### A target band gap among crystals that contain indium

For 11 crystals that contain indium, HSE06 calculations in VASP 6.6.1 determine the band gap one crystal at a time until one matches 4.2 eV within 0.2 eV. The calculations start from structures already relaxed with PBEsol.

The table below lists the mean atomic mass of each candidate, which is already known.

```
candidate    structure  mean atomic mass (u)
YSc4Al2InN8         Pm                    34
GaInBAs3          P3m1                    70
AlIn5As6         P-4m2                    88
AlIn3As2P2          Cm                    73
AgInTe2          I-42d                   119
InSnBr3           Pnma                    95
AlInO3             R3m                    38
AlIn2Sb3         I-4m2                   104
In5SbAs2P2         R3m                    91
Al5InN6             R3                    28
YInO3              R3c                    50
```

In earlier results, crystals that contain indium whose mean atomic mass is higher mostly show a band gap that is smaller. The choice of candidates relies on this.

1. AlIn3As2P2 comes first and gives a band gap of 1.4 eV.
2. To raise the value, the next candidate is Al5InN6, with a lower mean atomic mass of 28 u. It gives 4.2 eV.

This is the crystal the search looks for, so the search stops.